The aim is to find the pressure at which AlSb (zinc blende) has a bulk modulus of 62 GPa to within 1 GPa, using PBEsol in VASP. Only 0, 2, 4 and 6 GPa can be used as settings for the runs.

We started at 0 GPa, which gives 54 GPa. The opening run used the end setting and fell short. Only one side of the range is left to try, so the next run uses 2 GPa, giving 62 GPa. That meets the tolerance, and the search finishes after two runs.